### Tuning the transverse strain of SrIn2P2 (P6_3/mmc) by strain along [0001] under uniaxial stress

The aim was to find the strain along [0001] under uniaxial stress at which the transverse strain of SrIn2P2 (P6_3/mmc) reached -0.418 %, within 0.080 %. This was done with MACE-MPA-0 calculations in MACE 0.3.16. Runs were possible at -3, -1.5, +1.5 and +3 % and at no intermediate or further settings.

A first run was made at -1.5 % and gave 0.394 %. At this stage the result was too high. It is known that a crystal that is stretched in one direction usually shrinks across it, so the search moved to +3 %. There the value was -0.690 %. A linear estimate from the last two runs put the target at about +1.9 %, so the next run was made at the nearest available setting, +1.5 %. It gave -0.364 %. This was within the tolerance, and the search ended there.